This search looks for the biaxial strain in the (0001) plane that brings the volume per atom of YbC6 (P6_3/mmc) to 10.038 Å³, to within 0.010 Å³, using r2SCAN calculations in the unnamed plane-wave code. Runs are available only at the following settings: -2.25, -1.5, -0.75 and 0 %.

At 0 %, the first run yields 10.198 Å³. It is known that stretching a crystal usually gives it more volume. As the value so far is too high, -0.75 % is the appropriate next setting. It yields 10.105 Å³.

Drawing a straight line through the last two results puts the target near -1.29 %. The next run uses -1.5 % and gives 10.035 Å³. The target of 10.038 Å³ is met within the tolerance after three runs.